Using MACE-MPA-0 in MACE 0.3.16, we calculate the maximum zone-centre phonon frequency without LO shift of 9 crystals that contain strontium one after another until one reaches 170.61 cm⁻¹ within 30.00 cm⁻¹.

We collect the bulk modulus of the candidates, taken from earlier calculations, in the following table.

```
candidate,structure,bulk modulus (GPa)
SrGa2Pd2,I4/mmm,57.64
Sr4SeS3,Pm-3m,45.71
Sr2InPO6,P4/mmm,120.26
SrZn2AsP,P3m1,62.49
BaSrSb,Imm2,26.35
SrSc2NbO6,Pmc2_1,150.87
SrHfAl2O6,P-3m1,149.78
SrMgCuAs2,P3m1,48.95
SrEuTeSe,R3m,39.02
```

For crystals that contain strontium, earlier results link a higher bulk modulus to a higher maximum zone-centre phonon frequency without LO shift in most cases, which directs the search.

Starting with SrHfAl2O6, we find a maximum zone-centre phonon frequency without LO shift of 926.81 cm⁻¹. Since the result is too high, the next candidate has a lower bulk modulus. For SrMgCuAs2 (48.95 GPa), we obtain 267.81 cm⁻¹. A linear estimate from the last two points suggests a bulk modulus near 34.08 GPa. The closest remaining candidate is SrEuTeSe, at 39.02 GPa, giving 132.84 cm⁻¹. The straight line through the last two results meets the target at a bulk modulus of about 41.80 GPa, so Sr4SeS3, with 45.71 GPa, comes next. It gives 179.39 cm⁻¹. With this result, the search finds the crystal that matches the target of 170.61 cm⁻¹.